At which biaxial strain in the (110) plane does RbCl (CsCl type) have a minimum direct gap of 5.79 eV? We accept a deviation of 0.02 eV. The calculations use rSCAN in GPAW. Only the settings -2.4, -1.2, 0, +1.2 and +2.4 % can be used for the runs.

At +1.2 %, the first run gives 5.76 eV.

This falls short of the target. One point is not enough to choose a direction. At 0 % we get 5.85 eV. We stop here. The target of 5.79 eV lies between the values from 0 % and +1.2 %, and no setting lies between them. Both values are outside the tolerance. +1.2 % comes closest with 5.76 eV. Interpolation gives an estimate of about +0.8 %.